For In2TeS (Fmmm), the biaxial strain in the (100) plane is varied until the strain normal to the plane reaches −0.9 % within 0.1 %. Each run is a PET-MAD-S 1.6 calculation in UPET. At present, the runs are limited to -2, -1, +1 and +2 %.

Starting at −2 % gives a value of 0.9 %. The value so far is too high. Since a crystal that is stretched in a plane usually gets thinner across it, the next run uses +1 %, which gives −0.5 %. The last two runs, joined by a straight line, point to about +1.9 %. The nearest setting available is +2 %, and it gives −0.9 %. With −0.9 % at +2 %, the target of −0.9 % is met, and the search ends after three runs.